At which strain along [100] under uniaxial stress does the transverse strain of MnCoNi2 (Pmmm) come to 0.156 %? We accept results within 0.030 %. The calculations use MEAM in LAMMPS. Only the following settings are possible for the runs: -1, -0.5, +0.5 and +1 %.

At +1 %, the first run gives −0.306 %. The result was too low, so the setting had to change. From physics, a crystal that is stretched in one direction usually shrinks across it. This points to −0.5 %, which gave 0.153 %. This is within the tolerance, and the search is finished.